Calculations with MACE-MPA-0 in MACE were used to find the strain along [010] under uniaxial stress at which NbW3Si8 (Cmmm) has a density of 8.762 g/cm³, within 0.010 g/cm³. Runs can be performed at -1, 0, +1 and +2 %, and at no other setting.

We started at 0 % and obtained 8.789 g/cm³. So far the result is too high. It is known that stretching a crystal usually lowers its density. The search therefore moves to +2 %. There the value is 8.687 g/cm³.

The runs at 0 % and +2 % enclose the target. The next run, at +1 %, gave 8.739 g/cm³. The search ends without a suitable setting. The neighbouring settings 0 % and +1 % bracket the target of 8.762 g/cm³. Both results lie outside the tolerance. The nearer result is 8.739 g/cm³, obtained at +1 %. Linear interpolation places the target at about +0.5 %.